## Finding a suitable formation energy among crystals that contain cadmium

The question was which of 16 crystals that contain cadmium would reach a formation energy of −0.73 eV/atom, to within 0.03 eV/atom. To answer it, the formation energy was calculated for one candidate after another with r2SCAN+D4, using VASP 6.6.1.

From earlier calculations, the mean nearest-neighbour distance of every candidate was already known. These values are listed below.

```
candidate       structure  mean nearest-neighbour distance (Å)
CdS           zinc blende                               2.5381
CdCl2                R-3m                               2.6442
Zn4CdSe2S3            R3m                               2.3738
Cd3H4O5             P-3m1                               1.4177
CdH2O2               P3m1                               1.2153
CdSe             wurtzite                               2.6474
MgCdO2               P3m1                               2.0167
CdS             NiAs type                               2.7331
CdHgSeS               R3m                               2.5815
CdS             rock salt                               2.7186
Be4CdSe2S3            R3m                               2.1785
MgCd2Te2Se             Cm                               2.6692
Cd3Bi2S2Cl8          C2/m                               2.6014
ZnCd2HgSe2S2          R3m                               2.4904
CdHgS2              P-4m2                               2.5439
CdSe            NiAs type                               2.8463
```

Earlier results for crystals that contain cadmium showed that those with a larger mean nearest-neighbour distance mostly had a higher formation energy, and this was used to guide the choice of candidates.

First, CdCl2 was calculated, giving a formation energy of −1.39 eV/atom. Because the result was too low, the search turned to a larger mean nearest-neighbour distance. CdSe (NiAs type), with a mean nearest-neighbour distance of 2.8463 Å, gave −0.62 eV/atom. From a straight line through the last two results, the target corresponded to a mean nearest-neighbour distance of about 2.8174 Å. Among the candidates left, CdS (NiAs type) was nearest at 2.7331 Å. Its result was −0.72 eV/atom. This matched the target of −0.73 eV/atom, and the search was stopped.